The task is to find the biaxial strain in the (001) plane for which the band gap of Al2Se2BrCl (Pmm2) equals 1.214 eV, allowing 0.030 eV. Runs are done with PBE+D3(BJ) in VASP. We are restricted to -2.4, -1.2, 0, +1.2 and +2.4 %. Any other setting cannot be run.

At +2.4 % the result is 1.492 eV. An end setting was used first and its value is too high. Only one side is left to search, and 0 % comes next, with 1.220 eV. That meets the target of 1.214 eV within tolerance. No further runs needed.